Search over pressure for a target lattice parameter a of NiPdPt2Ge4 (Pm)

To find out which pressure brought the lattice parameter a of NiPdPt2Ge4 (Pm) to 5.650 Å (within 0.002 Å), I did a series of calculations in UPET with PET-OMat-S. I was limited to runs at 0, 1.5, 3, 4.5 and 6 GPa, so no intermediate settings were tried.

Starting at 0 GPa, I got 5.669 Å. With the result too high, I used the fact that pressure usually shortens the lattice parameters to pick the side of the next step. 1.5 GPa gave 5.660 Å. A straight line through the last two runs reached the target at about 3.2 GPa. The nearest available setting was 3 GPa, which gave 5.650 Å. The result was within the tolerance, which ended the search after three runs.

All runs mentioned so far are collected below in the order they were carried out.

| pressure (GPa) | a (Å) |
|---|---|
| 0 | 5.669 |
| 1.5 | 5.660 |
| 3 | 5.650 |